Runs with HSE06 in the unnamed code are used to determine the share of S replaced by Se at which LuS (rock salt) has a density of 8.995 g/cm³, within 0.030 g/cm³. Calculations are available only at 0, 25, 50, 75 and 100 %.

The first run, at 100 %, gives 9.498 g/cm³. A value above the target from the first run, taken at an end of the range, leaves only one direction open. Next in that direction is 75 %, with a result of 9.340 g/cm³. A linear estimate from the last two runs puts the target at roughly 20 %. The closest setting available is 25 %, and it gives 9.015 g/cm³. As this is within the tolerance around the target, the search ends.